**Looking for a target minimum direct gap among crystals that contain aluminium**

We are looking for a crystal among 15 crystals that contain aluminium with a minimum direct gap of 1.7 eV, give or take 0.2 eV. Each candidate is calculated in turn with mBJ in VASP. We relaxed the structures with PBE first and then ran the calculations on them. Here are the candidates with their known mean atomic mass:

| candidate | mean atomic mass (u) |
|---|---|
| ScAlCu2O4 (C2/m) | 33 |
| AlInAs2 (P-4m2) | 73 |
| AlIn2SbAs2 (Imm2) | 88 |
| AlGaInAs3 (Cm) | 73 |
| LuAlO3 (P6_3/mmc) | 50 |
| InAlN2 (Pna2_1) | 42 |
| AlGa3O6 (Cm) | 33 |
| AlBi3O6 (R3) | 75 |
| Al2BiAs (R3m) | 84 |
| YScAl2O6 (I-42m) | 28 |
| Al2GaIn2N5 (Cm) | 42 |
| AlGaBiP (Pmm2) | 84 |
| AlInAsP (Pmm2) | 62 |
| AlAuS2 (P6_3/mmc) | 72 |
| AlInSe3 (R-3c) | 76 |

Earlier results for crystals that contain aluminium show that those with a higher mean atomic mass mostly have a smaller minimum direct gap. We use that to pick the next candidate.

The first candidate is Al2GaIn2N5, and its minimum direct gap comes out as 2.0 eV. That is too high. The next candidate, LuAlO3, has a higher mean atomic mass (50 u) and gives 6.1 eV. The result for LuAlO3 went the wrong way, so the mean atomic mass alone does not decide it. We continue with the search. To bring the value down, we choose a crystal with a higher mean atomic mass, namely AlIn2SbAs2 (88 u). The result is 0.5 eV. The result is below the target, so we move to a lower mean atomic mass and try AlGaInAs3, at 73 u. It gives 1.0 eV. That is too low, so we pick a crystal with a lower mean atomic mass next: AlInAsP, whose mean atomic mass is 62 u. It gives 1.7 eV. This is close enough to the target of 1.7 eV, so the search ends with this crystal after five runs.